In this example we ask at which biaxial strain in the (001) plane the band gap of TiZnCdSe4 (I-4) reaches 0.792 eV, within 0.010 eV. We answer the question with calculations using revPBE in SIESTA. All structures had been relaxed beforehand, using PBEsol. The calculations can be carried out only at the following settings: -3, -1.5, 0, +1.5 and +3 %.

At 0 %, the calculated value is 0.871 eV. This is too high. Since a single run does not tell us in which direction to go, we make a second run at +3 %, which gives 0.981 eV. If we draw a straight line through the last two runs, it meets the target at roughly -2.2 %. We therefore take the nearest available setting, -1.5 %, and obtain 0.789 eV. With this result the target is met within the tolerance. In total the search required three runs.